# Target refractive index of RbF (rock salt) and the share of Rb replaced by Cs that yields it

Calculations with PBEsol in the unnamed plane-wave code determine at which share of Rb replaced by Cs the refractive index of RbF (rock salt) comes to 1.462 within 0.005. The available settings are limited to 0, 25, 50, 75 and 100 %.

The search begins at 75 %, which gives 1.535.
Since one run alone does not reveal the direction and the value is too high, we try 50 % next and obtain 1.513.
The direction is right but the step too small, so the next run uses 0 % and gives 1.465.
This value is within the tolerance, which ends the search.